At what strain along [0001] under uniaxial stress does the uniaxial stress of Si4SnC5 (P3m1) reach -9.539 GPa, within 0.900 GPa? Calculations with PBEsol in Quantum ESPRESSO 7.5 answer this. The choice of setting is limited to -2, -1, +1 and +2 %.

At +2 %, the result is 9.065 GPa. So far the result is too high. We know that more stretching needs more tensile stress. That points to -1 %, which gives -4.893 GPa. A straight line through the last two runs reaches the target near -2.0 %. The nearest available setting is -2 %, which gives -9.802 GPa. The target is -9.539 GPa, and this result lies within the tolerance. We stop here.